# Searching films with (11-20) faces for a target ionisation energy

Among 14 films with (11-20) faces, one with an ionisation energy of 5.11 eV, within 0.07 eV, is sought. Each candidate gets a separate PBE calculation in VASP. The table lists the band gap for each candidate, taken from earlier calculations.

```json
[
  {"candidate": "Ga3SbAs2(11-20)", "crystal structure": "P3m1", "film": "4.2 Å", "band gap (eV)": 1.261},
  {"candidate": "GaAlP2(11-20)", "crystal structure": "P3m1", "film": "3.9 Å", "band gap (eV)": 2.103},
  {"candidate": "Mg3ZnO4(11-20)", "crystal structure": "R-3m", "film": "6.0 Å", "band gap (eV)": 1.405},
  {"candidate": "Li4CuAgSb2(11-20)", "crystal structure": "R3m", "film": "4.6 Å", "band gap (eV)": 0.377},
  {"candidate": "ScH2Cl(11-20)", "crystal structure": "P6/mmm", "film": "5.4 Å", "band gap (eV)": 0.578},
  {"candidate": "Al2Ga3As3P2(11-20)", "crystal structure": "R3m", "film": "8.0 Å", "band gap (eV)": 1.147},
  {"candidate": "AlGaBiAs(11-20)", "crystal structure": "R3m", "film": "10.8 Å", "band gap (eV)": 0.255},
  {"candidate": "Hf2SN2(11-20)", "crystal structure": "P6_3/mmc", "film": "3.6 Å", "band gap (eV)": 1.349},
  {"candidate": "AlB2SbP2(11-20)", "crystal structure": "P3m1", "film": "7.2 Å", "band gap (eV)": 0.341},
  {"candidate": "GeSn4C3(11-20)", "crystal structure": "R3m", "film": "7.5 Å", "band gap (eV)": 0.385},
  {"candidate": "GeTe(11-20)", "crystal structure": "R3m", "film": "16.9 Å", "band gap (eV)": 0.660},
  {"candidate": "Ga2In2AsP3(11-20)", "crystal structure": "R3m", "film": "10.2 Å", "band gap (eV)": 0.995},
  {"candidate": "SnPb4Te2Se3(11-20)", "crystal structure": "R3m", "film": "6.7 Å", "band gap (eV)": 0.603},
  {"candidate": "SrCd2Sb2(11-20)", "crystal structure": "P-3m1", "film": "9.6 Å", "band gap (eV)": 0.632}
]
```

Within films with (11-20) faces, earlier results indicate that the ionisation energy is mostly higher where the band gap is larger. This guides which candidate comes next.

First calculated is SnPb4Te2Se3(11-20): 4.58 eV.

A larger band gap should raise the result, so Ga2In2AsP3(11-20) (0.995 eV) follows and gives 5.09 eV.

That matches the target of 5.11 eV, so this is the crystal sought. The search ends after two runs.